**Setting the biaxial strain in the (001) plane to match a wanted mean nearest-neighbour distance for AlB2N3 (P-4m2)**

We want to find the biaxial strain in the (001) plane at which AlB2N3 (P-4m2) has a mean nearest-neighbour distance of 1.6668 Å, give or take 0.0006 Å. The runs use r2SCAN in VASP. Calculations are possible at 0, +0.5, +1 and +1.5 %, and at no other settings.

Running at 0 % first, we obtain 1.6629 Å. We know that stretching a crystal usually moves its atoms apart. With the current value too low, the workflow steps to +0.5 % and obtains 1.6670 Å. This is within the tolerance of the target, so the search stops here. Exactly 1.6668 Å would correspond to about +0.476 %, going by interpolation between the runs.